**Selecting a candidate by formation energy from crystals that contain zinc**

To find which of 13 crystals that contain zinc reaches a formation energy of -3.2549 eV/atom (within 0.0700 eV/atom), candidates were run one by one with r2SCAN in the unnamed code.

The mean atomic mass of every candidate is already known and is listed below.

```
candidate  structure  mean atomic mass (u)
ZnPb3         I4/mmm                171.74
MgZn2WO6        I4/m                 43.49
TiZnF6           R-3                 28.40
Sr2ZnPt          R3m                108.93
ZnAlNO        Pca2_1                 30.59
ZnIn2SnO6      P-6m2                 50.97
ZnBiAsSe         R3m                107.06
TiVZn6        P4/mmm                 61.39
ZnCdSeS         Pmm2                 72.21
Zn3CdSeS3        R3m                 60.46
ZnSe2O5         Pbcn                 37.91
Y3Zn2Au       P4/mmm                 99.07
Zn6As3P         R-3m                 64.80
```

Within crystals that contain zinc, the mean atomic mass and the formation energy have tended to rise together: those with a higher mean atomic mass mostly have a higher formation energy. This informs the choice.

A first calculation for ZnIn2SnO6 returns -1.6124 eV/atom.

Too high. Moving to a lower mean atomic mass, the next candidate is TiZnF6 (28.40 u), which gives -3.2860 eV/atom.

Since this crystal fits, the search stops after two runs.